### Finding a crystal with a specified elastic constant C33 among crystals that contain calcium

Among 8 crystals that contain calcium, we seek one with an elastic constant C33 of 30 GPa within 6 GPa. The calculations use PET-OMat-S as implemented in UPET 0.3.1, one candidate at a time. Known values of the mean nearest-neighbour distance, from earlier calculations, are listed for each candidate in the table.

\begin{tabular}{lr}
\hline
candidate & mean nearest-neighbour distance (Å) \\
\hline
CaZnTe2 (R-3m) & 3.00 \\
Ca2GaCuSe4 (I-42m) & 2.57 \\
BaCaMo2O8 (I-4) & 1.93 \\
Ca3Mn2O8 (R-3m) & 1.84 \\
CaAuSb (P6\_3mc) & 2.90 \\
CaLiGa (P-6m2) & 2.94 \\
SrCaAl7Ge (P4mm) & 2.77 \\
CaTiB4C4 (P4/m) & 1.73 \\
\hline
\end{tabular}

Among crystals that contain calcium, those with a larger mean nearest-neighbour distance mostly have a lower elastic constant C33, according to earlier results. The search uses this trend. CaAuSb is calculated first. The result is 37 GPa. Since the value is above the target, we try CaLiGa, with a larger mean nearest-neighbour distance of 2.94 Å. This gives 33 GPa. This crystal is therefore the one sought, and the search ends.